We search 13 crystals that contain phosphorus for a minimum optical phonon frequency of 116 cm⁻¹ within 3 cm⁻¹, running PBE in SIESTA 5.4.2 for one candidate after another. Known values of mean nearest-neighbour distance from earlier calculations are collected here for all candidates.

```json
[
  {"candidate": "Al2SbP (R3m)", "mean nearest-neighbour distance (Å)": 2.481},
  {"candidate": "Al6P5N (P31m)", "mean nearest-neighbour distance (Å)": 2.197},
  {"candidate": "InP (wurtzite)", "mean nearest-neighbour distance (Å)": 2.589},
  {"candidate": "GaIn3P4 (Amm2)", "mean nearest-neighbour distance (Å)": 2.501},
  {"candidate": "NbPS4 (I-4)", "mean nearest-neighbour distance (Å)": 2.208},
  {"candidate": "CaMn2AsP (P3m1)", "mean nearest-neighbour distance (Å)": 2.504},
  {"candidate": "AlTlAsP (P3m1)", "mean nearest-neighbour distance (Å)": 2.532},
  {"candidate": "SrMgCuP2 (P3m1)", "mean nearest-neighbour distance (Å)": 2.615},
  {"candidate": "CuSnP2 (I-42d)", "mean nearest-neighbour distance (Å)": 2.367},
  {"candidate": "AlB2PN2 (P3m1)", "mean nearest-neighbour distance (Å)": 1.666},
  {"candidate": "AlSbAsP (P3m1)", "mean nearest-neighbour distance (Å)": 2.520},
  {"candidate": "NaHgP (P4/nmm)", "mean nearest-neighbour distance (Å)": 2.809},
  {"candidate": "GaIn2P3 (Cc)", "mean nearest-neighbour distance (Å)": 2.464}
]
```

Among crystals that contain phosphorus, a larger mean nearest-neighbour distance has mostly gone with a lower minimum optical phonon frequency in earlier results. The search uses this to pick candidates. We start with NbPS4. Its minimum optical phonon frequency comes out as 96 cm⁻¹. Since the value is too low, we choose Al6P5N, whose mean nearest-neighbour distance is smaller at 2.197 Å. The result is 113 cm⁻¹. With this result, the sought crystal is found and the search is complete.